The aim is to find, among 9 crystals that contain bismuth, one with a band gap of 1.25 eV (tolerance 0.05 eV). Each candidate is calculated in turn with LDA in GPAW. These calculations use structures relaxed with PBEsol. Listed below is the mean atomic mass of each candidate, already known:

```
candidate    structure  mean atomic mass (u)
Ag5BiS4         Cmc2_1                 87.66
Bi3SbTe4Se2         Cm                141.70
PtBi2             Pa-3                204.35
InBi            P2_1/m                161.90
Cs2CuBiI6       P4/mmm                129.97
Ge2BiSbSe5          Cm                 96.76
CdNiBi8           C222                184.29
BiCN2F            Cmcm                 53.60
BiVO4           P4/nbm                 53.99
```

Among crystals that contain bismuth, a higher mean atomic mass has mostly gone with a smaller band gap in earlier results. The choice follows this.

The first candidate is PtBi2, with a band gap of 0.00 eV. Below the target, hence Ge2BiSbSe5 next, whose mean atomic mass of 96.76 u is lower. Result: 0.18 eV. Since the value is too low, we pick BiCN2F with its lower mean atomic mass (53.60 u) and obtain 1.42 eV. The last two results, joined by a straight line, suggest a mean atomic mass of roughly 59.52 u. The remaining candidate nearest to it, BiVO4 at 53.99 u, yields 1.25 eV. The result is within tolerance, so this is the crystal sought, and the search ends after four runs.